Selection of crystals of four elements by minimum direct gap

The aim is to identify, among 9 crystals of four elements, a crystal whose minimum direct gap is 1.811 eV within 0.100 eV. Calculations with PBEsol in Quantum ESPRESSO are performed on one candidate at a time. The formation energies of the candidates are known from previous calculations and are given below.

| candidate | structure | formation energy (eV/atom) |
|---|---|---|
| La2ScAlN4 | R3m | -1.29 |
| ScAl2InN4 | Imma | -1.07 |
| CaZn2SeS2 | Imm2 | -1.08 |
| RbKSn2O3 | R-3m | -1.47 |
| YAl3Ga2N6 | Cm | -1.21 |
| Sr3HfSnO7 | I4mm | -2.88 |
| LaMgScO4 | I4mm | -3.04 |
| GeSnTeSe | R3m | -0.26 |
| Zn2Cd2SeS3 | R3m | -0.65 |

Among crystals of four elements, previous calculations indicate that a higher formation energy generally accompanies a smaller minimum direct gap. The search is directed accordingly.

For YAl3Ga2N6, the first candidate, the minimum direct gap is found to be 2.620 eV.

As the result is too high, Zn2Cd2SeS3 is chosen next, its formation energy of -0.65 eV/atom being higher. It produces 0.428 eV.

The last two results, taken along a straight line, suggest a formation energy near -1.00 eV/atom. Among those not yet calculated, ScAl2InN4 comes closest at -1.07 eV/atom. Its result is 1.882 eV.

Accordingly, this is the crystal sought, and no further candidates need to be examined.